Calculations with LDA in Quantum ESPRESSO 7.5 were used to determine at which strain along [111] under uniaxial stress the maximum zone-centre phonon frequency without LO shift of BaZrO3 (cubic perovskite) came to 523.79 cm⁻¹, within 0.30 cm⁻¹. The calculations were restricted to the settings -0.8, 0, +0.8 and +1.6 %, and no other values were accessible.

The first run, at +1.6 %, gave 521.99 cm⁻¹. Since the first run was at the limit of the range and gave too low a value, every remaining candidate lay on one side of it. The following run used 0 % and returned 523.82 cm⁻¹.

This met the target within the tolerance, which concluded the search. By interpolation between the runs, the value of exactly 523.79 cm⁻¹ would have been obtained at about +0.026 %.